### SiC (R3m): finding the biaxial strain in the (0001) plane that gives a chosen volume per atom

For SiC (R3m), the volume per atom depends on the biaxial strain in the (0001) plane. Runs with PET-OMat-S in UPET are used to find where it equals 10.646 Å³, within 0.020 Å³. Runs are possible at -0.8, 0, +0.8 and +1.6 % and at no other setting.

The first run, at −0.8 %, gives 10.335 Å³.

At this stage the value is too low. Because stretching a crystal usually gives it more volume, the search moves to 0 %. The result is 10.487 Å³.

A linear estimate from the last two runs puts the target near +0.84 %. We run at +0.8 %, the closest available setting, and obtain 10.639 Å³.

This meets the target of 10.646 Å³ within the tolerance. The search stops after three runs.